# SnSiO4 (Cmmm) and biaxial strain in the (001) plane: a step-by-step search for a wanted minimum optical phonon frequency

Our question is at what biaxial strain in the (001) plane the minimum optical phonon frequency of SnSiO4 (Cmmm) reaches 109.5 cm⁻¹, allowing a tolerance of 0.8 cm⁻¹. To answer it, we run calculations with LDA in SIESTA 5.4.2. Only 0, +0.8, +1.6 and +2.4 % are available as settings for the runs, and any answer must be chosen from among them.

We begin with a first run at +2.4 %, which gives 114.9 cm⁻¹.
Since the first run sat at the edge of the available settings and its value was too high, all remaining candidates lie on one side. Of these, +0.8 % comes next, and it gives 105.8 cm⁻¹.
A straight line through the last two runs reaches the target at about +1.45 %. The nearest setting available is +1.6 %, and it gives 109.3 cm⁻¹.
The result lies within the tolerance, which means the search is finished. Reaching 109.5 cm⁻¹ took three runs.